Which of 12 crystals that contain tin has a maximum zone-centre phonon frequency without LO shift of 325.46 cm⁻¹, within 20.00 cm⁻¹? The maximum zone-centre phonon frequency without LO shift is calculated with PBEsol in VASP, one candidate at a time.

For each candidate, the bulk modulus from previous calculations is given in the table below.

```
candidate           bulk modulus (GPa)
Cd3SnSe4 (P4/mmm)                66.64
Ba2TiSnO6 (Amm2)                133.92
SiSnSe (P4/nmm)                  50.52
Cd2SiSnP4 (I-4)                  73.01
SiSn (rock salt)                 74.70
SnPb2SeS2 (I4/mmm)               57.87
Rb2SnBr6 (Fm-3m)                 12.85
ZnSnSb2 (I-42d)                  47.24
ZrFe2Sn (Heusler)               189.66
Sc2SnPbO6 (R3)                  147.02
Cu4AgSn (F-43m)                 129.55
HfSnO4 (Cmmm)                   204.52
```

As a guide, earlier data on crystals that contain tin show that the maximum zone-centre phonon frequency without LO shift is mostly higher for those whose bulk modulus is higher.

1. The calculation for HfSnO4, chosen first, gives a maximum zone-centre phonon frequency without LO shift of 769.17 cm⁻¹.
2. The value lies above the target, so SiSn, whose bulk modulus is lower at 74.70 GPa, is calculated next. It gives 201.88 cm⁻¹.
3. This is below the target, so the next candidate has a higher bulk modulus: Cu4AgSn, with a bulk modulus of 129.55 GPa. It gives 318.57 cm⁻¹.

At 318.57 cm⁻¹, the result for Cu4AgSn meets the target. In total, three runs were made.